The target is a minimum direct gap of 10.4 eV ± 0.3 eV. Among 14 crystals that contain lithium, candidates are calculated one by one using HSE06@PBE (GPAW). Geometries were taken from a preceding PBEsol relaxation.

The mean atomic mass of each candidate is known beforehand and listed below.

| candidate | structure | mean atomic mass (u) |
|---|---|---|
| Li2Si2O5 | Ccc2 | 16.7 |
| Ba2LiGaO4 | P4/mmm | 51.9 |
| KLiO2 | P6_3/mmc | 19.5 |
| Na2Li2SO | R3m | 18.0 |
| LiHF2 | I4/mcm | 11.5 |
| LiGaO2 | P4/mmm | 27.2 |
| LiLuF4 | I4_1/a | 43.0 |
| LiTa2AgO6 | R3 | 57.3 |
| Na2LiN3O6 | Imm2 | 15.9 |
| LiInC | P6_3/mmc | 44.6 |
| Li2ZrF6 | P-31m | 24.3 |
| LiCdPO4 | Pnma | 30.6 |
| LiBiO3 | R3c | 52.8 |
| KLiSnN2 | P-4m2 | 38.6 |

Candidates are ordered using a trend found earlier for crystals that contain lithium, in which a higher mean atomic mass mostly goes with a smaller minimum direct gap.

Initial candidate: LiTa2AgO6, with 4.2 eV.

The result is too low. Next is a crystal with a lower mean atomic mass: LiGaO2, with 27.2 u. It gives 2.8 eV.

For LiGaO2, the deviation from the target increased against expectation. Mean atomic mass alone does not determine the outcome. To raise the result, a candidate with a lower mean atomic mass is selected: Na2LiN3O6 (15.9 u), giving 4.3 eV.

The value falls short of the target. LiHF2, whose mean atomic mass is lower at 11.5 u, is calculated next. It gives 10.4 eV.

This crystal is therefore identified as the one sought, and no further candidates are examined.